The task was to find, among 12 crystals that contain bismuth, one whose minimum direct gap was 2.710 eV within 0.100 eV. Candidates were calculated one at a time with G0W0@PBE in VASP. The structures had been relaxed beforehand with PBE+D3(BJ).

For guidance, the mean atomic mass was already available for every candidate, as listed.

| candidate | structure | mean atomic mass (u) |
|---|---|---|
| BiClO | P4/nmm | 87 |
| BiSCl | Pnma | 92 |
| BiBrO | P4/nmm | 102 |
| BiIO | P4/nmm | 117 |
| BiSbSe2Br2 | P2_1/m | 108 |
| BiAsTeSe2 | R3m | 114 |
| InBiTeSe2 | R3m | 122 |
| BiSbS2I2 | Pmn2_1 | 108 |
| LiBiO2 | P4mm | 62 |
| BiTeCl | P6_3mc | 124 |
| ScBiTe2Se | R3m | 118 |
| BiSbTeSe2 | P2/m | 123 |

In earlier results for crystals that contain bismuth, the minimum direct gap was mostly smaller when the mean atomic mass was higher. The candidates were chosen with this in mind.

The minimum direct gap of ScBiTe2Se, the first candidate, was 0.905 eV.

Too low: the next choice was BiClO, whose mean atomic mass was lower at 87 u. The result was 3.756 eV.

From a straight line through the two latest results, the target lay near a mean atomic mass of 98 u. We took BiBrO, at 102 u, and obtained 3.531 eV.

The result was above the target, so BiIO came next, at a higher mean atomic mass of 117 u. It gave 2.744 eV.

This crystal was the one sought, which ended the search.